Our goal is a crystal with a minimum direct gap of 0.443 eV, allowing 0.080 eV either way. There are 11 crystals of space group P6_3/mmc to choose from, and each calculation, done with r2SCAN in GPAW 26.7.0, covers one of them. Keep in mind that the geometries come from an earlier relaxation with PBE. Each candidate's mean atomic mass is known in advance and listed here.

| candidate | mean atomic mass (u) |
|---|---|
| K3As | 48.1 |
| ScN | 29.5 |
| K3Sb | 59.8 |
| LiBC | 9.9 |
| K3P | 37.1 |
| Li3P | 12.9 |
| NaS | 27.5 |
| PbTe | 167.4 |
| Li3Sb | 35.6 |
| Li3Bi | 57.4 |
| K3Bi | 81.6 |

For crystals of space group P6_3/mmc, earlier results show the mean atomic mass and the minimum direct gap mostly moving in opposite directions, so a higher mean atomic mass suggests a smaller minimum direct gap. That guides our choice.

1. As a first try we take LiBC. The calculated minimum direct gap is 1.609 eV.
2. Since the result exceeds the target, the next candidate has a higher mean atomic mass. This is K3Bi (81.6 u), which gives 0.415 eV.

So this crystal is the one we were looking for.